Finding the strain along [0001] under uniaxial stress that gives SiC (P6_3mc) a target density

I look for the strain along [0001] under uniaxial stress at which the density of SiC (P6_3mc) comes to 3.231 g/cm³, within 0.006 g/cm³, using LDA in GPAW. Runs were possible only at -1.5, 0, +1.5 and +3 %, so the answer is limited to these settings.

The run at +3 % comes first and gives 3.190 g/cm³. So far the result is too low, and stretching a crystal usually lowers its density. I therefore tried +1.5 % next and got 3.230 g/cm³. This falls within the tolerance, so I ended the search.